**Selection among films with (110) faces by ionisation energy**

The aim is to identify which of 13 films with (110) faces has an ionisation energy of 5.489 eV, within 0.200 eV. The ionisation energy is calculated for one candidate at a time, using r2SCAN+rVV10 in the unnamed plane-wave code. The following table gives the band gap of each candidate, taken from previous calculations.

| candidate | crystal structure | film | band gap (eV) |
|---|---|---|---|
| Cs2PtH2Br4(110) | – | 8 Å, H at the surface | 2.80 |
| Pb7SeS6(110) | C2/m | 8.3 Å | 1.36 |
| ScInN2(110) | P4/mmm | 11.4 Å | 0.38 |
| LuVO4(110) | I4_1/amd | 10.0 Å | 3.05 |
| NaGe2N3(110) | Cmc2_1 | 15.1 Å | 2.61 |
| TiO2(110) | rutile | 13.0 Å | 2.48 |
| ScN(110) | zinc blende | 6.8 Å | 1.82 |
| YPtSb(110) | half-Heusler | 4.6 Å | 0.18 |
| PbTe(110) | rock salt | 9.0 Å | 1.13 |
| HgZnTe2(110) | I-42d | 13.4 Å | 1.23 |
| Ba2YNbO6(110) | Fm-3m | 9.0 Å | 2.62 |
| HfO2(110) | P4_2/mnm | 10.4 Å | 3.24 |
| GaP(110) | zinc blende | 7.8 Å | 1.46 |

Earlier results for films with (110) faces show that those with a larger band gap mostly have a higher ionisation energy. This relation is used to guide the choice of candidates.

The search begins with NaGe2N3(110). Its ionisation energy is calculated to be 4.853 eV. Being below the target, this result points to a crystal with a larger band gap. LuVO4(110), whose band gap is 3.05 eV, gives 7.930 eV. Fitting a straight line to the last two points gives a band gap of roughly 2.70 eV for the target. Among the candidates left, Ba2YNbO6(110), with 2.62 eV, is closest. Its result is 5.524 eV. This crystal meets the criterion, and no further candidates need to be examined.